**Selecting one of the films with (11-20) faces that contain arsenic by its ionisation energy**

The aim is to find, among 12 films with (11-20) faces that contain arsenic, a crystal whose ionisation energy is 4.808 eV within 0.020 eV. Each candidate is calculated in turn with PBE in GPAW 26.7.0. Earlier calculations provide the mean nearest-neighbour distance for every candidate. The following table collects these values.

```
candidate          crystal structure                    film  mean nearest-neighbour distance (Å)
AlIn2As3(11-20)                 P3m1                   8.5 Å                                 2.56
AlIn2Sb2As(11-20)               P3m1                   6.7 Å                                 2.68
GaIn2Sb2As(11-20)               P3m1                   9.0 Å                                 2.67
AlGaInAs3(11-20)                P3m1                   6.3 Å                                 2.51
AlGa2AsP2(11-20)                P3m1                   7.8 Å                                 2.39
AlInAs2(11-20)                   R3m                   8.4 Å                                 2.51
ZnSiAsP(11-20)                     –  8 Å, As at the surface                                 2.32
Ga3AlAs4(11-20)                 P3m1                   8.1 Å                                 2.46
BeGeAsP(11-20)                   R3m                   7.6 Å                                 2.23
AlGa2SbAs2(11-20)               P3m1                   4.2 Å                                 2.47
ZnSnAsP(11-20)                   R3m                   8.3 Å                                 2.47
GaIn2SbAs2(11-20)               P3m1                   8.8 Å                                 2.60
```

Earlier results are available for films with (11-20) faces that contain arsenic. They show that the ionisation energy mostly falls as the mean nearest-neighbour distance rises, so a larger mean nearest-neighbour distance points to a lower ionisation energy. This guides the selection.

1. Candidate 1 is AlInAs2(11-20). Its ionisation energy is 5.166 eV.
2. The result is above the target. A larger mean nearest-neighbour distance is chosen next: AlIn2Sb2As(11-20), with 2.68 Å, which gives 4.806 eV.

The result agrees with the target of 4.808 eV within the tolerance. This crystal is the one looked for.